### Which of the crystals that contain lithium meets a target density

The aim is to find, among 11 crystals that contain lithium, one with a density of 10.4 g/cm³, within 0.3 g/cm³. Candidates are calculated one by one with PET-OMAD-S in UPET.

The mean atomic mass is already known for every candidate:

\begin{tabular}{lrr}
\hline
candidate & structure & mean atomic mass (u) \\
\hline
LiPd3 & Cu3Au type & 82 \\
Li2O & Pnma & 10 \\
LiPdClO6 & P312 & 27 \\
LiH2N & I-4 & 6 \\
BaLi & CsCl type & 72 \\
Li2Cd4AuPt & R3m & 107 \\
NaLiSc2Te4 & P4/mmm & 79 \\
LiInS2 & Pmmm & 46 \\
LiSiNO & Pca2\_1 & 16 \\
NaLiAsPN4 & I-4 & 24 \\
K4Li4Se3S & I4mm & 38 \\
\hline
\end{tabular}

In earlier results for crystals that contain lithium, those with a higher mean atomic mass mostly have a higher density. The choice of candidate follows this trend.

1. For NaLiAsPN4, the first candidate, the density comes out as 3.6 g/cm³.
2. Since the result lies below the target, Li2Cd4AuPt comes next, with a higher mean atomic mass of 107 u. Its value is 10.3 g/cm³.

That matches the target of 10.4 g/cm³, so this is the crystal sought. The search ends after two runs.